Take CdZnS2 (P-4m2). Which strain along [100] under uniaxial stress gives it a density of 4.456 g/cm³, to within 0.004 g/cm³? We'll find out by running PBE in VASP 6.6.1. We can't pick any setting we like. We can run at -4.5, -3, -1.5 and 0 %, and only there.

Start with 0 %. It comes out at 4.370 g/cm³. The last value was too low. We know stretching a crystal usually lowers its density. That tells us the side to search. -1.5 % is next, and it gives 4.396 g/cm³.

Draw a straight line through the last two runs. It hits the target at about -5.0 %. The nearest setting we can use is -4.5 %. There we get 4.455 g/cm³. This one is within the tolerance. So we are finished. It took three runs.